The question is at which strain along [0001] under uniaxial stress the transverse strain of LiTaO3 (R3c) reaches -0.429 %, within 0.050 %. I answered it with PBEsol calculations in the unnamed code. Only the following settings are available for the runs: -1.6, -0.8, +0.8 and +1.6 %.

Starting at -1.6 %, the run gives 0.479 %. The value so far is too high. Since a crystal that is stretched in one direction usually shrinks across it, the next setting to try is -0.8 %, and that gives 0.238 %. A linear estimate from the last two runs says about +1.41 %. So the next run is at +1.6 %, the nearest available, giving -0.458 %. That meets the target within the tolerance, and the search ends here.